The aim is to find the biaxial strain in the (001) plane at which TiNb2VO8 (Cm) reaches a volume per atom of 12.149 Å³, to within 0.020 Å³. We use PBEsol calculations, run in the unnamed code. The settings we can compute are limited to -2.4, -1.6, -0.8 and 0 %.

The starting point is 0 %, with a result of 12.507 Å³.

With the value too high at this point, the physics helps: stretching a crystal usually gives it more volume. Following that, the next setting is -0.8 %, which gave 12.379 Å³.

The linear estimate from the last two runs is about -2.24 %. The nearest setting we can use is -2.4 %, and it gives 12.144 Å³.

That is inside the tolerance for a target of 12.149 Å³, so we stop after three runs.